Search over share of Se replaced by S for a chosen mean nearest-neighbour distance of Sb2Se3 (single layer)

At which share of Se replaced by S does the mean nearest-neighbour distance of Sb2Se3 (single layer) come to 2.861 Å, within 0.006 Å? This was answered with MACE-MPA-0 calculations in MACE. Runs were possible only at 0, 16.7, 66.7, 83.3 and 100 %.

At 83.3 %, the first run gave 2.746 Å.
Since the result was too low and the direction was not yet known, a run at 66.7 % was added. It returned 2.763 Å.
The value approached the target without reaching it, so 16.7 % was tried next. It returned 2.842 Å.
A straight line through the last two runs reached the target at about 5 %. The nearest available setting, 0 %, gave 2.860 Å.
That met the target of 2.861 Å within the tolerance, which closed the search.